We search for the strain along [1-100] under uniaxial stress that brings the volume per atom of LaAlO3 (R-3c) to 10.670 Å³ within 0.007 Å³, using LDA in VASP 6.6.1. The setup permits calculations at 0, +0.8, +1.6 and +2.4 % and at no other settings.

Starting at 0 %, the result is 10.537 Å³. The current result is too low, and stretching a crystal usually gives it more volume. The search therefore tries +0.8 % next and obtains 10.573 Å³. From the last two runs, a linear estimate gives about +2.96 %. The closest setting is +2.4 %, and it gives 10.669 Å³. This is close enough to 10.670 Å³ to meet the tolerance, so no further runs follow.